The question is which biaxial strain in the (001) plane brings the maximum zone-centre phonon frequency without LO shift of MgCd2HgSe4 (I-42m) to 296 cm⁻¹, within 1 cm⁻¹. Each run uses r2SCAN in the unnamed plane-wave code. Runs can be made at -2.4, -1.2, 0, +1.2 and +2.4 % and at no other settings.

At -1.2 %, the result is 289 cm⁻¹. The value falls short of the target, and the right direction is not yet clear. At +1.2 %, the result is 275 cm⁻¹. A straight line through the last two runs reaches the target at about -2.4 %. The nearest available setting, -2.4 %, gives 296 cm⁻¹. This is within tolerance of the target, 296 cm⁻¹, and the search ends after three runs.

Table of runs, in order of execution:

| strain (%) | max. phonon at Γ, no LO shift (cm⁻¹) |
|---|---|
| -1.2 | 289 |
| 1.2 | 275 |
| -2.4 | 296 |